## Worked example: a target effective hole mass among crystals that contain germanium

Among 8 crystals that contain germanium, we seek an effective hole mass of 0.485 mₑ, within 0.060 mₑ. Each trial is one PBE calculation in VASP. Below, minimum direct gap for each candidate, taken from earlier calculations.

```
candidate,minimum direct gap (eV)
Hf2SiGeO8 (Cmm2),2.606
Zr6TiGeO16 (C2),3.594
Si4GeC5 (Cm),2.017
HfGe3O8 (Pmmm),1.037
Zr2HfGe3O9 (P-3m1),2.024
Si5GeSnC5 (R3),2.187
SiGe3S8 (C2),2.038
HfGeTe4 (Cmc2_1),0.531
```

For crystals that contain germanium, earlier results show that those with a larger minimum direct gap mostly have a larger effective hole mass, so the choice follows minimum direct gap. First, Zr6TiGeO16. Its effective hole mass comes out as 1.900 mₑ. Since the value is too high, Si4GeC5 follows, its minimum direct gap being smaller at 2.017 eV. It yields 0.468 mₑ. This is the one looked for. It agrees with 0.485 mₑ within the tolerance.